Pb3O4 (P4_2/mbc): reaching a set lattice parameter a by adjusting share of Pb replaced by Sn

For Pb3O4 (P4_2/mbc), I want to know at which share of Pb replaced by Sn the lattice parameter a equals 9.03 Å to within 0.01 Å. I run MACE 0.3.16 with MACE-MPA-0 at a series of settings to find out. Runs are possible only at 0, 16.7, 66.7, 75 and 100 %, so the answer has to come from these settings.

I started at 100 %, which gives 8.76 Å. First run: extreme setting, value too low. Remaining settings lie on one side. Run at 75 % gives 8.86 Å. The linear estimate from the last two runs is about 32.5 %. At 16.7 %, the nearest setting I can use, the result is 8.99 Å. The change was in the right direction but too small. At 0 %, further along, the result is 9.05 Å. I end this search without a setting that fits. The results for the neighbouring settings 0 % and 16.7 % lie on either side of 9.03 Å, yet both fall outside the tolerance. I report 0 % as the closest, with 9.05 Å, and note that a straight line between the two results would reach the target at about 5.6 %.